### Which pressure gives ZnHgSe2 (P3m1) the wanted volume per atom

To find the pressure that gives ZnHgSe2 (P3m1) a volume per atom of 27.041 Å³ within 0.040 Å³, I ran PBE calculations in SIESTA. We can only run the calculations at 0, 0.5, 1 and 1.5 GPa.

At 0.5 GPa, the first run gives 27.603 Å³.

The value so far is too high. Since pressure lowers the volume per atom, the next run was 1.5 GPa, which gave 27.052 Å³. That is within the tolerance of the target, so the search ends here.